Among 13 films with (100) faces, we seek one whose electron affinity is 3.61 eV, within 0.10 eV. Calculations with PBEsol in CP2K check the candidates one at a time. These calculations start from structures that were already relaxed with r2SCAN. Past calculations have worked out the band gap for each of these crystals. The table below collects them.

\begin{tabular}{lrrr}
\hline
candidate & crystal structure & film & band gap (eV) \\
\hline
MgTaNbO6(100) & P-42\_1m & 7.1 Å & 2.785 \\
LaCuSeO(100) & P4/nmm & 6.0 Å & 0.985 \\
Ga5As3P2(100) & Imm2 & 7.9 Å & 1.052 \\
Sr2ZrTiO6(100) & I4/m & 8.4 Å & 2.899 \\
Au4IN(100) & I-4m2 & 7.2 Å & 0.663 \\
Li2MgZrO4(100) & I-4m2 & 8.4 Å & 3.851 \\
GaInAs2(100) & Pmn2\_1 & 16.5 Å & 0.593 \\
KLaTiO4(100) & P4/nmm & 7.6 Å & 2.963 \\
GeSnO4(100) & I-4m2 & 7.8 Å & 1.494 \\
Li2CN2(100) & I4/mmm & 5.5 Å & 3.469 \\
Si2GeSnC2(100) & I-4m2 & 3.5 Å & 0.425 \\
HfO2(100) & rutile & 12.0 Å & 4.070 \\
MgBi2O6(100) & P4\_2/mnm & 9.7 Å & 0.461 \\
\hline
\end{tabular}

Earlier results give a useful hint, at least for films with (100) faces. The band gaps and electron affinities mostly move in opposite directions. So a candidate with a larger band gap likely has a smaller electron affinity. First up is GaInAs2(100), with an electron affinity of 4.28 eV. To bring the value down, we need a larger band gap. Ga5As3P2(100) has 1.052 eV and gives 3.94 eV. Fitting a straight line to the last two results gives a band gap of about 1.497 eV. So GeSnO4(100) is next, at 1.494 eV. Its result is 5.09 eV. GeSnO4(100) breaks the rule of thumb. Its result is further from the target. Other things besides the band gap matter. The search continues. To bring the value down, we need a larger band gap. MgTaNbO6(100) has 2.785 eV and gives 5.23 eV. This goes the wrong way. MgTaNbO6(100) did not follow the trend, which shows that the band gap alone does not decide. We continue. To bring the value down, we need a larger band gap. HfO2(100) has 4.070 eV and gives 3.63 eV. So the search has found its crystal. It took five runs.